At what biaxial strain in the (0001) plane does the minimum direct gap of YSc3Al3N7 (R3m) come to 1.348 eV, within 0.020 eV? To find out, we ran PBEsol calculations in Quantum ESPRESSO at several settings. Runs are only possible at the following settings: 0, +1.2, +2.4 and +3.6 %.

The search begins at +3.6 %, where the value is 1.565 eV. The first run used the setting at the very end of the range, and its result came out too high. That leaves only the settings on one side of it, so the next run used +1.2 %, which gave 1.354 eV. The result is within the tolerance, which completes the search after two runs.